Search among films with (110) faces for a target electron affinity

Task: find which of 12 films with (110) faces has an electron affinity of 0.81 eV, within 0.10 eV. The electron affinity is calculated for one candidate at a time with r2SCAN in VASP. Prior to these calculations, all structures had been relaxed with PBEsol. For each candidate, the band gap from earlier calculations is as follows.

```
candidate,crystal structure,film,band gap (eV)
SiC(110),zinc blende,"9.2 Å, H-capped",2.406
C(110),diamond,"5.0 Å, H-capped",2.774
GaAs(110),zinc blende,22.0 Å,1.132
Pb2SeS(110),P4/mmm,6.0 Å,1.783
AgGaS2(110),I-42d,16.0 Å,1.909
LiAlF4(110),–,"9 Å, F at the surface",7.523
Li3Al3H2F10(110),–,"9 Å, H at the surface",6.342
CdGeP2(110),I-42d,6.1 Å,0.756
Ba2PtH6(110),Cmce,10.9 Å,2.349
La2YCu3O6(110),C2/m,3.6 Å,2.140
ScAlN2(110),P4/mmm,12.9 Å,1.608
CdTe(110),zinc blende,18.4 Å,1.622
```

In earlier results for films with (110) faces, band gaps and electron affinities mostly moved in opposite directions: a larger band gap, a smaller electron affinity. This trend guides the selection here.

1. ScAlN2(110) is calculated first and gives 2.14 eV.
2. Too high. Moving to a larger band gap, C(110) (2.774 eV) is calculated and yields 0.78 eV.

The value agrees with 0.81 eV within tolerance, which identifies this crystal as the one being searched for.